TaW12Mo (P-1): strain along [010] under uniaxial stress required for a given volume per atom

Task: find the strain along [010] under uniaxial stress at which the volume per atom of TaW12Mo (P-1) reaches 16.051 Å³, within 0.010 Å³. Calculations use EAM in LAMMPS. Only 0, +1, +2 and +3 % are available as settings for the runs.

Run 1 at +2 %: 16.117 Å³. The result so far is too high, and stretching a crystal usually gives it more volume. On that basis the search continues with 0 %, which returns 15.978 Å³. A straight line through the last two runs reaches the target at about +1.1 %. The nearest available setting, +1 %, gives 16.047 Å³. This agrees with the target within tolerance, which ends the search.